### Finding the right biaxial strain in the (0001) plane for a chosen volume per atom in HfTi3CN3 (R3m)

At which biaxial strain in the (0001) plane does the volume per atom of HfTi3CN3 (R3m) reach 10.58 Å³, to within 0.03 Å³? Calculations with PET-OMAD-S in UPET 0.3.1 can answer that. Runs are possible at 0, +1.5, +3 and +4.5 %, and at no other settings.

To begin with, a calculation at 0 % yields 10.00 Å³. The result so far is too low, and physics points the way: stretching a crystal usually gives it more volume. Moving accordingly to +3 % gives 10.37 Å³. Going by a straight line through the last two runs, the target should be near +4.7 %. The nearest setting, +4.5 %, produces 10.56 Å³. That meets the target within the tolerance, so no further runs are needed.